Calculations with LDA in GPAW are used to find the strain along [001] under uniaxial stress at which the uniaxial stress of MgScNO (P4/mmm) comes to 7.043 GPa, to within 0.800 GPa. Calculations are available only at -2.4, -1.2, +1.2 and +2.4 %.

A first calculation at -1.2 % yields -4.378 GPa. So far the result is too low. It is known that more stretching needs more tensile stress. The search therefore moves to +2.4 %, and the result there is 7.134 GPa. This satisfies the tolerance. The search therefore ends, having required two runs in total.